Finding the pressure that gives AlB7N8 (P-6m2) the wanted volume per atom

Task: find the pressure at which the volume per atom of AlB7N8 (P-6m2) reaches 9.187 Å³, within 0.040 Å³. We answer this with PET-OMAD-S+D3(BJ) calculations in UPET. You can run the calculation at 0, 1, 2 and 3 GPa, but at no other setting.

At 0 GPa, the first run gives 9.856 Å³. The current value is too high. Because pressure lowers the volume per atom, the next setting is 1 GPa. This run gives 9.531 Å³.

From the last two runs, a straight line points to about 2.1 GPa. We use 2 GPa, the nearest available setting. The result is 9.175 Å³. We are close enough to 9.187 Å³ now, so we stop. In total we made three runs.